The biaxial strain in the (0001) plane at which InMo6S8 (R-3) reaches a desired density

To find where the density of InMo6S8 (R-3) comes to 6.04 g/cm³, within 0.01 g/cm³, we vary the biaxial strain in the (0001) plane and calculate each setting with GFN1-xTB in tblite. We can compute the crystal only at -2.25, -1.5, -0.75 and 0 %.

We start at 0 % and obtain 5.84 g/cm³. So far the result is too low, and physics points the way: stretching a crystal usually lowers its density. The search therefore tries -0.75 % and obtains 5.91 g/cm³.

Fitting a straight line to the last two runs, we expect the target at about -2.14 %. The run at -2.25 %, the nearest setting, returns 6.04 g/cm³. This one is within the tolerance, and the search finishes.